Search over share of Ge replaced by Sn for a target lattice parameter a of SiGe3S8 (C2)

The aim is to find the share of Ge replaced by Sn at which SiGe3S8 (C2) has a lattice parameter a of 8.4721 Å to within 0.0200 Å. Each run is a PBE calculation in GPAW. Calculations are available only at 0, 33.3, 66.7 and 100 %.

Starting from 33.3 % gives 8.5490 Å. This is too high, and one run does not show which way to go. A second run at 100 % gives 8.7952 Å. The last two runs, joined by a straight line, point to about 12 %. At 0 %, the nearest setting available, the result is 8.4698 Å. This is within the tolerance, so the search ends after three runs.

All runs described above are listed below in the order they were made.

| share replaced (%) | a (Å) |
|---|---|
| 33.3 | 8.5490 |
| 100 | 8.7952 |
| 0 | 8.4698 |